Out of 15 films with (11-20) faces, we want the one with an electron affinity of 4.07 eV, within 0.10 eV. Calculations use PBEsol in Quantum ESPRESSO and treat one candidate at a time. Before starting, it helps to collect what earlier calculations tell us about the band gap of each candidate:

| candidate | crystal structure | film | band gap (eV) |
|---|---|---|---|
| Cd5Te4Se(11-20) | R3m | 4.5 Å | 1.9 |
| CdHgTeS(11-20) | – | 9 Å, S at the surface | 0.5 |
| AlGa2InSb4(11-20) | P3m1 | 6.6 Å | 0.5 |
| Y2ScAlO6(11-20) | P-6m2 | 7.0 Å | 3.2 |
| ZnCdNF(11-20) | P3m1 | 6.8 Å | 0.2 |
| LiBr(11-20) | – | 8 Å, Br at the surface | 5.0 |
| AlAs(11-20) | wurtzite | 4.0 Å | 2.0 |
| BaTaSbO6(11-20) | P312 | 8.1 Å | 2.4 |
| Mg2ZnCdS4(11-20) | R-3m | 9.2 Å | 0.8 |
| Al3Ga2Sb2As3(11-20) | R3m | 8.3 Å | 0.8 |
| Si(11-20) | R-3 | 11.7 Å, H-capped | 0.5 |
| In5SbAs3P(11-20) | R3m | 8.7 Å | 0.9 |
| In3SbP2(11-20) | P3m1 | 4.3 Å | 1.5 |
| In5As3P2(11-20) | R3m | 6.4 Å | 0.4 |
| CaPbS2(11-20) | R-3m | 4.1 Å | 2.6 |

For films with (11-20) faces, earlier results suggest a simple rule: a larger band gap usually means a smaller electron affinity. We let this rule steer the search.

1. Starting with In5As3P2(11-20), we find an electron affinity of 4.59 eV.
2. The value exceeds the target, so In5SbAs3P(11-20), with a larger band gap of 0.9 eV, comes next and gives 4.03 eV.

We have found the crystal we were looking for, after two runs.